Goal: find the thickness of a film with (001) faces at which the minimum direct gap of Cu2S (P4_32_12) reaches 2.14 eV, within 0.03 eV. Calculations with HSE06 in VASP 6.6.1. Before this step, each structure was relaxed with r2SCAN. Only 5.2, 7.8, 10.4 and 13 Å are open for calculation.

Starting at 5.2 Å: 2.98 eV. Too high on the first run, which already used an extreme setting. The search can only continue on the opposite side. 7.8 Å gives 2.44 eV. Still short of the target. Further on, at 10.4 Å: 2.19 eV. The step went the right way but too little. At 13 Å the result is 2.12 eV. That meets the target of 2.14 eV within tolerance. Search closed after four runs.

Below is each run from this entry, listed in the order it was made.

| thickness (Å) | minimum direct gap (eV) |
|---|---|
| 5.2 | 2.98 |
| 7.8 | 2.44 |
| 10.4 | 2.19 |
| 13 | 2.12 |